Finding the biaxial strain in the (0001) plane that gives ZrHfN2 (P-6m2) a chosen volume per atom

For ZrHfN2 (P-6m2), we look for the biaxial strain in the (0001) plane at which the volume per atom comes to 12.1 Å³, within 0.1 Å³. Each run is a calculation with PET-MAD-S 1.6 in UPET. Calculations are available only at the following settings: -1.5, 0, +1.5 and +3 %.

The search begins at 0 %, where the result is 11.8 Å³.

The value so far is too low. Since stretching a crystal usually gives it more volume, the next setting should lie on the side this indicates, so we try +3 %. It gives 12.3 Å³.

If we draw a straight line through the last two results, it meets the target near +1.8 %. We run at +1.5 %, the closest setting available, and obtain 12.1 Å³.

The search therefore ends after three runs, since the result is within the tolerance.

The table below lists all of these runs in the order in which they were made.

```
strain (%)	volume per atom (Å³)
0	11.8
3	12.3
1.5	12.1
```